This study seeks the strain along [11-20] under uniaxial stress that brings the density of Co3Ni2Pd5 (P3m1) to 10.19 g/cm³, within 0.01 g/cm³, by means of SevenNet-l3i5 calculations with SevenNet 0.13.0. Runs could be performed exclusively at -1.5, 0, +1.5 and +3 %, and no intermediate settings were considered.

The first run, at 0 %, gives 10.24 g/cm³.

The value obtained so far is too high. Since stretching a crystal usually lowers its density, the next run used +1.5 %, which gave 10.19 g/cm³. This value lies within the tolerance, and the search therefore ends after two runs.